Using PBEsol in GPAW, we determine at which share of Se replaced by Te the density of Cd4Se3S (P-43m) comes to 5.501 g/cm³, within 0.010 g/cm³. Calculations are available only at the following settings: 0, 33.3, 66.7 and 100 %.

We begin at 33.3 %, where the calculation gives 5.590 g/cm³.

The value is above the target. One run alone does not show the direction, so we try 0 % next and obtain 5.502 g/cm³.

That result is close enough to the target of 5.501 g/cm³, and no further runs are needed.